Which biaxial strain in the (001) plane brings the volume per atom of In8CuAg3 (C222) to 22.03 Å³, within 0.07 Å³? The answer is sought with PBE in VASP. Calculations are available only at the following settings: -4.5, -3, -1.5 and 0 %.

Starting at 0 %, the run gives 22.60 Å³. The value so far is too high. Since stretching a crystal usually gives it more volume, the next run moves to -1.5 %, which gives 22.08 Å³. This lies within the tolerance of the target, so the search ends after two runs.